### Searching crystals of space group I4/mmm for a target Fermi velocity

We want to find, among 14 crystals of space group I4/mmm, one with a Fermi velocity of 3.9 ×10⁵ m/s give or take 0.3 ×10⁵ m/s. Each candidate is calculated in turn using VASP 6.6.1 with LAK. The table below lists the mean nearest-neighbour distance of each candidate, taken from earlier calculations.

```
candidate,mean nearest-neighbour distance (Å)
KN2,1.684
Pt2Ge,2.569
VSi2,2.561
VNi3,2.504
Hf2Ag,3.070
AlNi2,2.458
TaNi3,2.585
TaAl3,2.726
Cr2Ga,2.475
TaSi2,2.684
KC2,1.835
Pt2Sn,2.742
Al3W,2.703
HfPt2,2.803
```

Earlier results for crystals of space group I4/mmm show that those with a larger mean nearest-neighbour distance mostly have a higher Fermi velocity. This guides which candidate to try next.

The first candidate is Hf2Ag, and its Fermi velocity comes out at 5.5 ×10⁵ m/s.

Too high, so we pick a candidate with a smaller mean nearest-neighbour distance. HfPt2 has 2.803 Å and gives 4.8 ×10⁵ m/s.

A straight line through the last two results puts the target at a mean nearest-neighbour distance of about 2.460 Å. Of the candidates left, AlNi2 comes nearest with 2.458 Å, and it gives 3.9 ×10⁵ m/s.

This is the crystal we were looking for, and the search ends here.